**Elastic constant C33 among crystals that contain gallium**

Which of 10 crystals that contain gallium has an elastic constant C33 of 99 GPa, within 4 GPa? The elastic constant C33 is calculated for one candidate at a time, with PET-OMAD-S in UPET. Each candidate has a known volume per atom from earlier calculations. See the table.

| candidate | structure | volume per atom (Å³) |
|---|---|---|
| Al4GaAs2P3 | R3m | 21.359 |
| Ga3InP4 | P-4m2 | 21.362 |
| AlGa3P3N | R3m | 17.550 |
| Al3Ga3Sb2As4 | P3m1 | 24.756 |
| AlGa3SbP3 | R3m | 22.051 |
| GaAuSnS4 | I-4 | 22.920 |
| GaInSbAs | R3m | 28.355 |
| Sc5GaP6 | P4/mmm | 17.996 |
| Ga2BAs3 | P3m1 | 19.552 |
| Zn4GaAuOs2 | R-3m | 13.995 |

For crystals that contain gallium, those with a larger volume per atom mostly have a lower elastic constant C33. This guides the choice. The first candidate is Al4GaAs2P3. Its elastic constant C33 comes out as 145 GPa. Above the target. The next candidate, Al3Ga3Sb2As4, has a larger volume per atom of 24.756 Å³. It gives 119 GPa. Draw a straight line through the last two results. It meets the target at a volume per atom of about 27.369 Å³. So we try GaInSbAs, whose volume per atom is 28.355 Å³. It gives 97 GPa. So this is the crystal we wanted. It meets 99 GPa.